### Control of density in Ga3InAs4 (P-43m) by biaxial strain in the (001) plane

In this example, runs with PBEsol in the unnamed plane-wave code are made at different settings of biaxial strain in the (001) plane until the density of Ga3InAs4 (P-43m) lies within 0.01 g/cm³ of 5.54 g/cm³. For this question, the available settings are -2.4, -1.2, 0, +1.2 and +2.4 % only.

We begin at 0 %, which yields 5.40 g/cm³. The value so far is too low. Since stretching a crystal usually lowers its density, the next setting is -1.2 %, which gives 5.47 g/cm³.

From a linear estimate based on the last two runs, the target should be reached at roughly -2.4 %. The nearest available setting is -2.4 %, so the next run is made there. It gives 5.54 g/cm³. The result lies within the tolerance of the target value, and the search stops after three runs.